The question here is at which strain along [100] under uniaxial stress the transverse strain of Y3Sc2InN6 (P2/m) reaches -0.23 %, within 0.03 %. We'll answer it with PBEsol calculations in Quantum ESPRESSO. Keep in mind that the choices are -1.5, -0.75, +0.75 and +1.5 %. We can't do a run at any other setting.

Our first run is at -1.5 %, and it comes out at 0.34 %. The value so far is too high, and we know that a crystal that is stretched in one direction usually shrinks across it. That points us to +0.75 %, which gives -0.16 %.

That moved us toward the target but not all the way, so we push on to +1.5 %. It gives -0.32 %. The target of -0.23 % lies between the results for +0.75 % and +1.5 %, which are neighbouring settings, but neither one is within the tolerance. The closer of the two is +0.75 %, at -0.16 %. A straight line between the two results would hit the target at about +1.08 %.